**Finding the biaxial strain in the (0001) plane that gives MgCdTe2 (P3m1) a target band gap**

The aim of this search is to find the biaxial strain in the (0001) plane at which the band gap of MgCdTe2 (P3m1) reaches 1.430 eV, within 0.001 eV. The question is answered with PBE+D3(BJ) calculations in GPAW. Runs can be carried out only at -1.6, -0.8, 0, +0.8 and +1.6 %, so the answer has to be found among these settings.

At 0 %, the first run gives a value of 1.417 eV.

The value lies below the target. Since one run alone does not indicate the direction to take, a second calculation is done at −1.6 %, which gives 1.432 eV.

The target is enclosed by the runs at −1.6 % and 0 %. A calculation at −0.8 %, which lies between them, gives 1.430 eV.

This is within the tolerance, and the search ends here after three runs.